The task is to pick, from 13 crystals that contain arsenic, one with a minimum direct gap of 1.0 eV, allowing 0.1 eV either way. The minimum direct gap of each candidate is calculated with r2SCAN in the unnamed code, one at a time.

Before starting, it helps to look at the volume per atom of the candidates, which earlier calculations have already provided.

```
candidate	structure	volume per atom (Å³)
Al4SbAsP2	R3m	23.171
In7As6P	R3m	28.095
Ga3AlAs4	Amm2	22.786
Ga3SbAs2	Pm	24.680
FeAsS	P2_1/c	14.223
AlGaIn2AsP3	Pmm2	23.541
MgBeSi2As4	I-4	21.154
In7As5P2	R3m	27.691
AlGa2Sb2As	P3m1	26.810
Al5Ga3Sb4As4	Cm	26.557
LiAsO3	R-3	9.494
AlGaInAs3	Cm	24.547
Ga4AsP3	P3m1	20.852
```

For crystals that contain arsenic, earlier results show that the volume per atom and the minimum direct gap mostly move in opposite directions, so that a larger volume per atom goes with a smaller minimum direct gap. We used this trend to pick the next candidate.

The first candidate is Ga3AlAs4, and its minimum direct gap comes out as 1.2 eV. We need to bring the value down, so the next crystal should have a larger volume per atom. We pick AlGaIn2AsP3 (23.541 Å³) and get 1.5 eV. The result for AlGaIn2AsP3 does not fit the rule of thumb, since it lies further from the target than before. More than the volume per atom must play a part, so we keep searching. Since we are above the target, we look for a larger volume per atom. For Al5Ga3Sb4As4 it is 26.557 Å³, and the result is 0.4 eV. A linear estimate from the last two results points to a volume per atom of roughly 24.912 Å³. Among the crystals not yet calculated, Ga3SbAs2 is nearest at 24.680 Å³, and we obtain 0.2 eV. The result for Ga3SbAs2 moved away from the target, against the rule of thumb. So the volume per atom is not all that counts, and we continue the search. Since we are below the target, we look for a smaller volume per atom. For AlGaInAs3 it is 24.547 Å³, and the result is 1.0 eV. The calculation for AlGaInAs3 gives 1.0 eV, which meets the target. We needed five runs in all.